Tuning the uniaxial stress of SiGe3 (P-6m2) by strain along [0001] under uniaxial stress

At which strain along [0001] under uniaxial stress does the uniaxial stress of SiGe3 (P-6m2) come to 1.528 GPa, within 0.300 GPa? Calculations with PBE in VASP answer this. Runs are available only at the following settings: -2, -1, +1 and +2 %.

Starting at -1 %, the calculation gives -1.493 GPa. So far the result is too low. It is known that more stretching needs more tensile stress, which points the search toward +2 %. That run gives 2.840 GPa.

From a straight line through the two latest results, the target should be reached at roughly +1.1 %. At +1 %, the nearest setting available, the result is 1.453 GPa. That is within the tolerance of the target, so the search ends after three runs in total.